## The density of crystals that contain arsenic: a screening study

Among 15 crystals that contain arsenic, a crystal with a density of 4.89 g/cm³, within 0.09 g/cm³, is sought. Each candidate is calculated in turn with SevenNet-0 using SevenNet 0.13.0.

Known values of mean atomic mass for all candidates are given below.

```
candidate    structure  mean atomic mass (u)
Mg6As3P           R-3m                  40.2
Al2In2As3P         R3m                  67.4
Ca3AsN           Pm-3m                  41.8
AlGa2In2As5        R3m                  77.1
CoPtAsI           P3m1                 114.0
Ga3As2P             Cc                  65.0
AlTlAsP           P3m1                  84.3
Al2Ga2As3P        Fmm2                  56.1
Al4SbAsP2        P-42m                  45.8
Al3SbAs2         I-4m2                  58.8
In4As3P             Cm                  89.4
AlGa3As2N2        Fmm2                  51.8
KZn4AsO3         P-6m2                  47.1
In6Sb2AsP3          Cm                  91.7
GaAlAs2          P-4m2                  61.6
```

In earlier results for crystals that contain arsenic, the density is mostly higher when the mean atomic mass is higher. This relation is used to select the next candidate.

Candidate 1 is AlTlAsP, and the result is 5.34 g/cm³. The value lies above the target, so AlGa2In2As5, whose mean atomic mass is lower at 77.1 u, is calculated next. It gives 4.91 g/cm³. This matches the target within the tolerance, so this crystal is the one sought.